**Finding a crystal with a given Young's modulus among crystals that contain gallium**

We look for a crystal with a Young's modulus of 211.81 GPa, within 8.00 GPa, among 12 crystals that contain gallium. Each candidate is calculated separately with PET-OMat-S, using UPET 0.3.1.

The table below gives the formation energy of each candidate, taken from earlier calculations.

| candidate | structure | formation energy (eV/atom) |
|---|---|---|
| Sc2Ga3InN6 | Pm | -0.5756 |
| AlGa3Sb4 | P-43m | -0.1414 |
| Al5GaIn2As8 | Imm2 | -0.3829 |
| Ga3In3SbAsP4 | Pm | -0.2321 |
| AlGaFe4Co6 | I4/mmm | -0.1860 |
| Al2Ga3InN6 | C2/m | -0.3198 |
| AlGa2In2As5 | Cm | -0.3081 |
| GaCu2BiSe4 | I-4 | -0.3044 |
| Ga4In3P7 | R3m | -0.3069 |
| YScGaN3 | Cmmm | -1.1314 |
| Al3Ga2InP6 | P3m1 | -0.4711 |
| AlGa2B3N6 | Cm | -0.6474 |

Among crystals that contain gallium, a higher formation energy has mostly gone together with a lower Young's modulus in earlier results, and the search uses this as a guide.

The first calculation, for AlGa3Sb4, yields a Young's modulus of 74.45 GPa.

Since the last result is too low, Al3Ga2InP6 is chosen next for its lower formation energy of -0.4711 eV/atom. The calculation gives 108.56 GPa.

The value is below the target. The next candidate therefore has a lower formation energy: AlGa2B3N6, at -0.6474 eV/atom, gives 325.81 GPa.

A straight line through the last two results puts the target at a formation energy of about -0.5549 eV/atom. Of the crystals left, Sc2Ga3InN6 comes nearest (-0.5756 eV/atom), and it gives 209.58 GPa.

This is the crystal the search was looking for, so no further candidates need to be checked.